Out of 10 crystals that contain selenium, which one comes to a Young's modulus of 76.7 GPa, within 2.0 GPa? We check the candidates one after another with MACE-MPA-0 in MACE. We can start from earlier results, which give the following values of volume per atom for the candidates.

| candidate | volume per atom (Å³) |
|---|---|
| TiNbTe2Se2 (Pm) | 27.242 |
| Ge2SnTeSe2 (P3m1) | 26.893 |
| Ga2GeSe (I-42d) | 24.661 |
| Na4SeSO8 (F222) | 14.040 |
| Cd2Hg2SeS3 (P3m1) | 27.658 |
| Y3BiSe4 (Pm-3m) | 25.511 |
| Mg3Cd3Se5S (P31m) | 28.092 |
| Zn3Be3Te4Se2 (P1) | 24.173 |
| ScSe (rock salt) | 20.336 |
| SnPb2TeSe2 (Immm) | 31.087 |

Among crystals that contain selenium, a larger volume per atom has mostly gone together with a lower Young's modulus in earlier results. That helps decide which candidate to try. The search begins with TiNbTe2Se2, giving 35.6 GPa. That is too low, so the next pick has a smaller volume per atom: ScSe, at 20.336 Å³. It gives 97.9 GPa. A straight line through the last two results puts the target at a volume per atom of about 22.686 Å³. Of the crystals left, Zn3Be3Te4Se2 comes closest, at 24.173 Å³, and it gives 75.6 GPa. That matches the target of 76.7 GPa, so this crystal is the one the search was after.